We look for a crystal among 15 crystals that contain selenium whose elastic constant C12 is 63 GPa, within 2 GPa. The elastic constant C12 is calculated with PET-MAD-S 1.6, using UPET, for one candidate after the other.

The table below collects the volume per atom of the candidates, taken from earlier calculations.

```
candidate      structure  volume per atom (Å³)
ZnSnTeSe            P3m1                33.114
MgZn2SeS2          I-4m2                21.624
ZrSiSe            P4/nmm                18.770
Zn2TeSe             R-3m                21.058
Mg3Zn3Te5Se         P3m1                30.015
Ge8Sn4Te8SeS3       P3m1                27.647
CoCuSeO              R3m                13.936
Hg5Te2Se2S           R3m                31.288
RbTe2Se6            R-3m                34.889
Pb2SeS              R-3m                28.129
ZnCdSe2              R3m                25.693
Sn2Pb3SeS4           R3m                26.520
GaInSe3         P6_3/mmc                24.893
GaSe           rock salt                20.354
Mg2InAgSe4         I-42m                27.088
```

In earlier results for crystals that contain selenium, the volume per atom and the elastic constant C12 mostly move in opposite directions, so a larger volume per atom points to a lower elastic constant C12. This guides the choice.

We begin with Mg2InAgSe4. Its elastic constant C12 comes out as 42 GPa. The value lies below the target. We therefore choose a crystal with a smaller volume per atom, namely GaSe (20.354 Å³), which gives 47 GPa. Since the result is below the target, we look for a smaller volume per atom. CoCuSeO, at 13.936 Å³, gives 66 GPa. That is too high. Moving to a larger volume per atom, we take ZrSiSe, whose volume per atom is 18.770 Å³. Its result is 64 GPa. This crystal is the one we were looking for, so the search ends after four runs.